**Search for the pressure that gives ZrHf (WC type) a target volume per atom**

The question is at which pressure the volume per atom of ZrHf (WC type) reaches 21.15 Å³, within 0.06 Å³. Calculations with PBEsol in VASP answer it. No runs can be made at settings other than 0, 1.5, 3, 4.5 and 6 GPa.

A first run at 0 GPa gives 22.01 Å³. The current value is too high. It is known that pressure lowers the volume per atom. The next setting is chosen on that basis. The run uses 1.5 GPa. It gives 21.71 Å³.

A straight line through the last two runs reaches the target at about 4.3 GPa. The nearest available setting is 4.5 GPa. It gives 21.16 Å³. The tolerance is met. The search concludes with three runs in total.